At which biaxial strain in the (001) plane does the in-plane stress of Hf2SiSnO8 (I-4m2) come to -11.21 GPa, within 1.00 GPa? We answer this with PBE calculations in VASP. Only the following settings can be computed: -3, -1.5, +1.5 and +3 %.

A run at +3 % comes first. It returns 8.51 GPa. The value so far is too high. We know that more stretching needs more tensile stress. The next setting is therefore -1.5 %. It gives -5.36 GPa.

The linear estimate from the last two runs is about -3.4 %. We run the nearest setting, -3 %. The result is -11.38 GPa. This is close enough. The search is complete after three runs.

The runs are summarized in the following table. They appear in the order in which they were carried out.

| strain (%) | in-plane stress (GPa) |
|---|---|
| 3 | 8.51 |
| -1.5 | -5.36 |
| -3 | -11.38 |